Among 15 crystals that contain tin, one with an effective electron mass of 0.58 mₑ, to within 0.02 mₑ, is sought. Each candidate is calculated in turn with PBE in SIESTA. Structures used here come from an earlier relaxation with PBEsol.

The following values of band gap come from earlier calculations on the candidates.

| candidate | structure | band gap (eV) |
|---|---|---|
| MgZnSn2O6 | R3 | 2.0 |
| Si8Sn3C | Cm | 0.3 |
| ZrHf2Sn3N8 | P1 | 1.2 |
| BaSr2Sn3O9 | P4/mmm | 0.9 |
| HfSnO3 | I4/m | 1.5 |
| Si7SnC8 | P3m1 | 0.8 |
| ZrHfSn2O6 | R3m | 2.7 |
| HfSiGeSnO8 | C2 | 3.4 |
| ZrGe2SnO8 | Pmm2 | 0.9 |
| Hf4Si2GeSnO16 | P-4m2 | 3.7 |
| HfSi2Ge2Sn3O16 | P1 | 3.0 |
| ZrHfSn2Pb4O12 | Amm2 | 2.3 |
| Hf3Si2Ge2SnO16 | P1 | 3.7 |
| ZrSn2PbO8 | Cmm2 | 1.0 |
| Ca2HfSnO6 | P4/mmm | 2.8 |

Earlier results for crystals that contain tin show that those with a larger band gap mostly have a larger effective electron mass. This trend guided the choice of candidates.

A first calculation for Si8Sn3C yields 0.28 mₑ.

Too low, so the search moves to a larger band gap. ZrHf2Sn3N8, with 1.2 eV, gives 0.28 mₑ.

With the value too low, the next candidate is ZrHfSn2Pb4O12, with a larger band gap (2.3 eV). It yields 0.46 mₑ.

Linear estimation places the target at a band gap near 3.0 eV. Among the candidates left, HfSi2Ge2Sn3O16 lies nearest, at 3.0 eV, and its result is 0.58 mₑ.

The crystal matches the target of 0.58 mₑ. The search ends after four runs.